Here we search among 11 crystals that contain silver for a crystal with a band gap of 3.7 eV, give or take 0.1 eV. Each candidate is calculated separately with HSE12s in VASP. The geometry of each crystal was taken from a previous relaxation, which used r2SCAN as its method.

The following table lists the candidates together with their mean atomic mass, which is already known.

| candidate | structure | mean atomic mass (u) |
|---|---|---|
| Cu5AgSn2 | Pmm2 | 82.88 |
| LiAl2AgO4 | P-6m2 | 29.10 |
| Ag3Sn | P6_3/mmc | 110.58 |
| SrAg2Se2 | P-3m1 | 92.26 |
| SrAg2Te2 | P-3m1 | 111.71 |
| Al2AgAuO4 | P-6m2 | 52.85 |
| GaAgTe2 | I-42d | 108.20 |
| Ag3Sn | Pmmn | 110.58 |
| Al2CuAgO4 | P-6m2 | 36.17 |
| AgBO2 | I-42d | 37.67 |
| SrAg2S2 | P-3m1 | 73.50 |

We can let earlier results guide the search. Among crystals that contain silver, those with a higher mean atomic mass have mostly shown a smaller band gap.

Our first choice is Ag3Sn (P6_3/mmc). Its band gap turns out to be 0.0 eV. This is too low, so we next try a crystal with a lower mean atomic mass: LiAl2AgO4, whose mean atomic mass is 29.10 u. It gives 3.7 eV. That is close enough to 3.7 eV, which makes this crystal the one we wanted. We needed two runs to find it.